Search among crystals of space group Pmm2 that contain phosphorus for a target formation energy

This search looked among 15 crystals of space group Pmm2 that contain phosphorus for one with a formation energy of -0.7375 eV/atom, within 0.0200 eV/atom. Candidates were calculated one after another using SevenNet-l3i5 in SevenNet.

Before the search, the volume per atom of each candidate was already known from earlier calculations:

```
candidate,volume per atom (Å³)
Ga4SbAsP2,23.496
In3SbAsP,30.657
Mg3AsP,23.217
In4SbAsP2,29.628
Al3BAs2P2,19.307
Ta2NbPSe10,26.493
Al4As3P,22.718
Nb4AsP3,16.651
AlBiAsP,28.228
Al3InAs2P2,23.494
AlInSbP,28.072
Al4SbAsP2,23.630
In6Sb3AsP2,31.867
TaWMo2P4,14.940
In6As4PN,26.259
```

For crystals of space group Pmm2 that contain phosphorus, earlier results indicated that the formation energy is mostly higher where the volume per atom is larger. This was used to pick candidates.

1. Al3InAs2P2 was taken as the first candidate. Its formation energy was -0.4767 eV/atom.
2. This was too high, so a crystal with a smaller volume per atom came next: Al3BAs2P2, with a volume per atom of 19.307 Å³. It gave -0.3521 eV/atom.
3. The result for Al3BAs2P2 moved away from the target, against the rule of thumb, so the volume per atom was not all that mattered. The search continued. Being too high, this pointed to a crystal with a smaller volume per atom. The choice was TaWMo2P4, with 14.940 Å³, and it gave -0.7464 eV/atom.

With this, the crystal matching -0.7375 eV/atom had been found, after three runs.